# Matching a desired estimated Vickers hardness within a set of crystals of space group Cm

This section shows how to search a set of 13 crystals of space group Cm for an estimated Vickers hardness of 2.7 GPa, within 0.1 GPa. The estimated Vickers hardness of each candidate is calculated in turn with MACE-MPA-0 in MACE 0.3.16. Earlier calculations have already given the bulk modulus of every candidate. These values are collected in the following table.

```
candidate,bulk modulus (GPa)
GaInAs2,55.33
Al2BSb2As,68.59
AlGa2In3As6,56.85
Si5Ge3C2,91.28
In3SbAs2,45.83
Al2InBAs4,66.55
In3SbAsP,50.43
Al4AsP3,94.56
AlGa2In3Sb6,45.12
Al2Ga4Sb2AsP3,69.91
AlGaInSb3,46.53
AlGa2In3P6,76.69
Ga2In4As5P,57.15
```

It helps to know a trend seen in earlier results for crystals of space group Cm: a higher bulk modulus usually comes with a higher estimated Vickers hardness. We rely on this trend when picking candidates. For the first run we choose AlGa2In3As6, and obtain 3.7 GPa. Because this is too high, the next run is for In3SbAs2, a crystal with a lower bulk modulus (45.83 GPa). It yields 2.7 GPa. This crystal meets the target within the tolerance, which concludes the search.